This search covers 10 crystals that contain niobium. The target is a volume per atom of 15.76 Å³, within 0.30 Å³. mBEEF calculations in VASP are run for one candidate at a time.

The following table gives the mean atomic mass of all candidates. These values were available before the search.

<table>
<tr><th>candidate</th><th>structure</th><th>mean atomic mass (u)</th></tr>
<tr><td>KNbO3</td><td>R3m</td><td>36.0</td></tr>
<tr><td>TiNbSi</td><td>P-62m</td><td>56.3</td></tr>
<tr><td>Nb6AlIn</td><td>Pm-3</td><td>87.4</td></tr>
<tr><td>NbRe</td><td>Cmmm</td><td>139.6</td></tr>
<tr><td>TaNbW2</td><td>Heusler</td><td>160.4</td></tr>
<tr><td>Nb6AlSn</td><td>Pm-3</td><td>87.9</td></tr>
<tr><td>LiNbO3</td><td>R3c</td><td>29.6</td></tr>
<tr><td>NbAl3Mo4</td><td>P4/mmm</td><td>69.7</td></tr>
<tr><td>TaNbWC3</td><td>P3m1</td><td>82.3</td></tr>
<tr><td>NbAs</td><td>I4_1md</td><td>83.9</td></tr>
</table>

For crystals that contain niobium, earlier results link the mean atomic mass and the volume per atom. Where the mean atomic mass is higher, the volume per atom is mostly larger. This guides the selection.

We start with TaNbW2. The calculation gives 16.24 Å³. The result exceeds the target. So we choose NbRe, whose mean atomic mass is lower at 139.6 u. Its result is 15.62 Å³. This crystal fulfils the target of 15.76 Å³. The search is complete.